**Finding a target density for PdPbBi (I4mm) by varying the biaxial strain in the (001) plane**

At which biaxial strain in the (001) plane does the density of PdPbBi (I4mm) reach 11.882 g/cm³, within 0.009 g/cm³? We answer this with calculations using PBE+D3(BJ) in VASP. Runs are available at 0, +0.5, +1 and +1.5 % and at no other settings.

A first calculation at 0 % yields 12.059 g/cm³.

Our current value is too high. Because stretching a crystal usually lowers its density, the next run uses +1 %, and the result is 11.938 g/cm³.

From a linear estimate through the last two runs we get about +1.46 %, so we run at the nearest available setting, +1.5 %. It gives 11.879 g/cm³.

This result is close enough to the target, so the search stops after three runs.